My question here is which of 11 crystals of space group Pm that contain phosphorus reaches a shear modulus of 39 GPa, with a tolerance of 1 GPa. I answered it by calculating candidates one after another with GFN1-xTB in tblite 0.8.0. I begin with the volume per atom of the candidates, known from earlier calculations and given in the table below.

```
candidate,volume per atom (Å³)
Al6SbAsP4,21.901
In6AsP5,26.846
Al4GaInB2P8,19.577
Al8GaInP10,22.109
Ga10SbAsP8,23.235
AlGa3In2P6,23.247
Al4Ga4SbP7,22.529
Ga5InAs3P3,23.442
Al3GaP4,21.676
Al2Ga3InAs4P2,23.076
AlGa2In3P6,23.893
```

In earlier results for crystals of space group Pm that contain phosphorus, the volume per atom and the shear modulus have mostly moved in opposite directions, a larger volume per atom going with a lower shear modulus. I follow this trend in picking the next candidate. The search starts with Al2Ga3InAs4P2. Its shear modulus is 29 GPa. As the value is too low, I went on to Al4GaInB2P8, whose volume per atom of 19.577 Å³ is smaller. The calculation gives 39 GPa. The search is over: this is the crystal that meets the target of 39 GPa.